Out of 10 crystals that contain molybdenum, the search looks for one with a formation energy of -0.24 eV/atom ± 0.04 eV/atom. Each candidate is calculated in turn with PBEsol in VASP 6.6.1. The mean atomic mass, known for all candidates, is given in the table below.

```
candidate   structure  mean atomic mass (u)
Zr2HfTaMo2       Imm2                   122
WMo              Cmmm                   140
NbV2MoS6           R3                    48
VMoN2            R-3m                    44
Ti2AlMo       Heusler                    55
TaMoO4           Cmmm                    57
W3Mo         P4_2/mmc                   162
Zr3V2MoSi3       Amm2                    62
NiMo6Te8          R-3                   110
Ti6TaCu4Mo     I4/mmm                    68
```

Earlier results for crystals that contain molybdenum show that those with a higher mean atomic mass mostly have a higher formation energy. This guides the choice of the next candidate.

The search starts with Ti6TaCu4Mo, which gives -0.04 eV/atom.

The value is above the target. Next comes a crystal with a lower mean atomic mass: TaMoO4, at 57 u. Its result is -2.32 eV/atom.

A straight line through the last two results puts the target at a mean atomic mass of about 67 u. Of the remaining candidates, Zr3V2MoSi3 comes nearest (62 u) and gives -0.70 eV/atom.

After three runs, the search is complete and has not found the wanted crystal. The interval from 62 u to 68 u is where its mean atomic mass is expected to lie, judging by the results so far and the search rule, yet no remaining candidate falls inside it. The value closest to the aim of -0.24 eV/atom was -0.04 eV/atom, obtained for Ti6TaCu4Mo.